Using PBEsol in VASP, I calculate the band gap of 10 crystals that contain nitrogen one at a time until one gives 2.672 eV within 0.100 eV.

I already have the mean atomic mass for every candidate, as listed here.

| candidate | mean atomic mass (u) |
|---|---|
| Mn2Co2N (Cmmm) | 48.3 |
| HfTi3N4 (R-3m) | 47.3 |
| Sc6InN7 (C2/m) | 34.5 |
| ZrTi2MoN4 (R3m) | 42.4 |
| Mg2SiGeN4 (P2_1) | 25.7 |
| Zr2SiN4 (Imma) | 38.1 |
| HfVCN (P3m1) | 63.9 |
| CaTiN2 (I-42d) | 29.0 |
| CaMg2CdI2N2 (Cmm2) | 60.4 |
| Mn2NClF2 (Pmmm) | 32.9 |

I chose candidates with this in mind: among crystals that contain nitrogen, earlier results show that the band gap is mostly smaller where the mean atomic mass is higher.

Starting with ZrTi2MoN4, I obtain a band gap of 0.000 eV. The result is too low. I move to a lower mean atomic mass and try Mg2SiGeN4 (25.7 u), which gives 3.416 eV. Drawing a straight line through the last two results, I expect the target at a mean atomic mass of about 29.3 u. CaTiN2, with 29.0 u, is nearest and gives 2.605 eV. CaTiN2 gives 2.605 eV and so meets the target of 2.672 eV, after three runs in all.